I want the pressure at which CdCu2SiSe2S2 (Fmm2) has a lattice parameter a of 7.819 Å, to within 0.003 Å. The runs are PBEsol calculations in GPAW. My calculations are restricted to 0, 0.5, 1 and 2 GPa, so the answer has to come from those runs.

I start at 2 GPa, which gives 7.762 Å. The last result is too low, and pressure usually shortens the lattice parameters. I therefore chose 0.5 GPa as the next setting. Result: 7.805 Å. The linear estimate from the last two runs is about 0.01 GPa. Nearest setting available: 0 GPa. Result: 7.821 Å. That is within the tolerance, so I stop here after three runs.